The goal here is to find, among 13 crystals of three elements, a crystal with a Debye temperature of 434 K, within 20 K. Each candidate is calculated separately with PET-OMat-S in UPET. The following table shows the known mean atomic mass of each candidate.

| candidate | structure | mean atomic mass (u) |
|---|---|---|
| LiBeSb | P4/nmm | 45.90 |
| Hg2TeS | R-3m | 140.21 |
| HfZn2Ga | P4/mmm | 94.74 |
| NbSiC2 | R3m | 36.25 |
| CdCo4O5 | I-4m2 | 42.81 |
| MnCoPt2 | P3m1 | 126.01 |
| FeMoSn | P6_3/mmc | 90.17 |
| LiGaS2 | R-3m | 35.20 |
| NbCo4W | F-43m | 85.41 |
| MnFeB2 | Pmn2_1 | 33.10 |
| PtSnSe4 | Imma | 104.95 |
| Ta3VB4 | Pm | 79.63 |
| Ga3AlAs4 | Pm-3m | 66.98 |

In earlier results for crystals of three elements, the mean atomic mass and the Debye temperature mostly move in opposite directions, so a higher mean atomic mass points to a lower Debye temperature. This guides the choice.

The search starts with Ta3VB4, which gives 617 K. Too high. The next choice is PtSnSe4, with a higher mean atomic mass of 104.95 u, and it yields 212 K. The linear estimate from the last two results is a mean atomic mass of about 91.07 u. The closest remaining candidate is FeMoSn, with 90.17 u, and it yields 268 K. That is too low. Moving to a lower mean atomic mass, we take NbCo4W, whose mean atomic mass is 85.41 u. Its result is 457 K. The search ends without finding the crystal. As the rule guiding the search and the results so far suggest, its mean atomic mass should be between 85.41 u and 90.17 u. No candidate that has not yet been tried lies in this interval. Of the crystals computed, NbCo4W gave the closest value, 457 K.